The question is which pressure brings the lattice parameter c of TaNbAsP (Imm2) to 11.3786 Å, within 0.0100 Å. Calculations with MACE-MPA-0 in MACE answer it. The available settings are 0, 2.5, 5, 7.5 and 10 GPa. No others can be run.

Run one is at 0 GPa. It gives 11.6097 Å.

The value so far is too high. It is known that pressure usually shortens the lattice parameters. This points to 5 GPa. The run there gave 11.4845 Å.

The linear estimate from the last two runs is about 9.2 GPa. The closest setting on offer is 10 GPa. The result is 11.3753 Å.

The value falls inside the tolerance. The search took three runs in all.